Solution: a crystal among films that contain silicon with a set ionisation energy

The task is to find, among 9 films that contain silicon, one whose ionisation energy is 5.42 eV to within 0.20 eV. Each candidate is calculated separately with PBEsol in CP2K. Before these calculations, the structures had been relaxed with r2SCAN.

We begin from earlier calculations, which give the following band gap for the candidates.

```
candidate       crystal structure              film  band gap (eV)
Li2SiO3(110)               Cmc2_1             4.7 Å          3.857
ZnSi2SnO6(001)               C2/c             5.1 Å          3.991
HfSi2C3(110)               Cmc2_1            14.9 Å          0.405
SiGeO4(001)               P-42_1m             5.6 Å          2.891
Sr2HfSiO6(110)              Fm-3m            10.9 Å          1.419
Si3Ge2(001)                  C2/m  16.1 Å, H-capped          0.891
Si2GeSnC2(100)              I-4m2             3.5 Å          0.425
SiO2(001)                    C2/c             3.4 Å          4.776
CuSi2N3(110)               Cmc2_1             9.5 Å          2.039
```

Among films that contain silicon, a larger band gap mostly goes with a higher ionisation energy, according to earlier results. We use this to choose the next candidate.

First, Si3Ge2(001) is calculated. The result is 4.71 eV. Too low. A larger band gap should help, so the next candidate is Sr2HfSiO6(110), with a band gap of 1.419 eV. It gives 5.29 eV. Since this result lies within the tolerance, this crystal is the one sought.